Finding the pressure at which Ga3Au (Pm-3n) reaches a chosen mean nearest-neighbour distance

The aim here is to find the pressure at which the mean nearest-neighbour distance of Ga3Au (Pm-3n) reaches 2.627 Å, within 0.004 Å. This is done with calculations using PBEsol in GPAW. It should be kept in mind that runs are possible only at 0, 2.5, 5 and 10 GPa.

A first run is made at 0 GPa, and it gives 2.673 Å. At this stage the value is too high. Since pressure usually brings the atoms closer together, the search moved to 5 GPa, and the calculation there gave 2.625 Å. This result is close enough to the target of 2.627 Å, and the search stops after two runs. Interpolation between the runs gives about 4.79 GPa as the setting for exactly 2.627 Å.